At which biaxial strain in the (100) plane does the strain normal to the plane of Pt7IrSi8 (Pm) reach 1.34 %, within 0.30 %? Calculations with MACE-MPA-0 in MACE 0.3.16 answer this. The choice is limited to -3, -1.5, +1.5 and +3 %, since runs are possible only there.

The first run, at −3 %, gives 3.44 %. The value so far is too high. Since a crystal that is stretched in a plane usually gets thinner across it, the next setting is +1.5 %, which gives −1.20 %. Through the last two results, a straight line meets the target at about −1.0 %, so the next run is at −1.5 %. It gives 1.50 %. The result is within the tolerance, and no further run is needed.